### Finding a crystal with a set maximum zone-centre phonon frequency without LO shift among crystals of three elements

For 12 crystals of three elements, PET-OMat-S calculations in UPET 0.3.1 determine the maximum zone-centre phonon frequency without LO shift one crystal at a time until one matches 368.6 cm⁻¹ within 20.0 cm⁻¹.

We already know the mean atomic mass of every candidate, as the following table shows.

\begin{tabular}{lrr}
\hline
candidate & structure & mean atomic mass (u) \\
\hline
MgMnF6 & Fm-3m & 24.15 \\
NiCu3Ag2 & C2/m & 77.51 \\
TiCo2Bi & Heusler & 93.68 \\
Rb2TeF6 & Fm-3m & 45.84 \\
LaMnPb2 & I4/mmm & 152.06 \\
Mn2Ni3Cu3 & P4mm & 59.57 \\
Co2NiPt & Cmmm & 92.91 \\
Mn2RuGe & Ama2 & 70.89 \\
ZrNb3Si4 & Pmmm & 60.29 \\
FeCoN2 & P-4m2 & 35.70 \\
GaBN2 & R3m & 27.14 \\
MgZn2Ag & Heusler & 65.73 \\
\hline
\end{tabular}

For crystals of three elements, earlier results link a higher mean atomic mass to a lower maximum zone-centre phonon frequency without LO shift in most cases, and the choice of the next candidate follows this trend.

First, we calculate MgMnF6 and obtain 637.9 cm⁻¹.

To bring the value down, the next candidate is ZrNb3Si4, with a higher mean atomic mass of 60.29 u. It gives 389.0 cm⁻¹.

The last two results, joined by a straight line, point to a mean atomic mass of about 63.25 u. Of the candidates left, MgZn2Ag lies closest with 65.73 u. It gives 226.1 cm⁻¹.

The search ends without a match. The results so far and the rule that guides the search indicate that the wanted crystal should have a mean atomic mass between 60.29 u and 65.73 u, but no untried candidate falls in that range. The closest result is that of ZrNb3Si4, at 389.0 cm⁻¹.